The aim is to find the pressure at which the lattice parameter a of MgF2 (rutile) reaches 4.46 Å, to within 0.01 Å. The lattice parameter a is calculated with LDA in SIESTA. Calculations are available only at the following settings: 0, 3, 6 and 9 GPa.

At 6 GPa, the first run yields 4.49 Å. It is known that pressure usually shortens the lattice parameters. With the current value too high, the next run therefore uses 9 GPa and returns 4.46 Å. That is close enough to 4.46 Å, and no further runs are made. In total two runs were needed.